Finding the strain along [001] under uniaxial stress that gives CaTe (rock salt) the wanted uniaxial stress

Using PBEsol in CP2K, I search for the strain along [001] under uniaxial stress at which the uniaxial stress of CaTe (rock salt) equals 0.90 GPa, within 0.20 GPa. The settings at which I am able to carry out runs are -2, -1, +1 and +2 %.

I begin at −2 %, which gives −2.03 GPa.

My result is too low at this point. Since more stretching needs more tensile stress, the next setting should be +1 %. It gives 0.85 GPa. This is within the tolerance, so the search ends here.